Runs with PBEsol in VASP determine at which pressure the lattice parameter a of ZnCdAsCl (R3m) equals 4.120 Å, within 0.002 Å. The search is limited to the settings 0, 0.5, 1, 1.5 and 2 GPa.

The first run, at 0 GPa, gives 4.131 Å. Because pressure usually shortens the lattice parameters, a result that is too high points to 0.5 GPa as the next setting. That run gives 4.120 Å. The result matches the target of 4.120 Å within the tolerance, and the search stops after two runs.